Among 15 crystals that contain bromine, which one reaches an effective electron mass of 0.79 mₑ within 0.04 mₑ? PBE calculations in PySCF test one candidate at a time. Before these calculations, the structures had been relaxed with PBEsol. The band gap of each candidate is known from earlier calculations and is listed below.

| candidate | band gap (eV) |
|---|---|
| CsGeBrCl2 (P4/mmm) | 0.36 |
| RbPbI2Br (P4/mmm) | 0.99 |
| Tl3Br2Cl (P-6m2) | 1.84 |
| Cs2Pb2BrCl5 (Cmmm) | 1.85 |
| In2IBr (C2/m) | 0.91 |
| CaBr2 (Pnnm) | 4.61 |
| Cs2Ag4IBrCl4 (Pm) | 2.20 |
| InBr (Cmcm) | 0.80 |
| La2BrCl5 (Pm) | 4.26 |
| RbBr2F (P4/mmm) | 1.42 |
| La2Br5Cl (Pm) | 3.70 |
| Cs3I2Br (I4/mmm) | 4.02 |
| CsPbBrCl2 (P4/mmm) | 1.44 |
| Cs2Pb2Br3Cl3 (R-3m) | 1.57 |
| CsPbIBrCl (Pmmm) | 1.32 |

Earlier results for crystals that contain bromine show that those with a larger band gap mostly have a larger effective electron mass. This guides the choice among the candidates. Starting with Tl3Br2Cl, the result is 0.25 mₑ. This is too low, so the next candidate has a larger band gap: Cs3I2Br, at 4.02 eV. It gives 0.37 mₑ. To raise the result, a crystal with a larger band gap is taken: CaBr2 (4.61 eV). Its result is 0.78 mₑ. The result lies within the tolerance, so this crystal is the one sought. The search took three runs.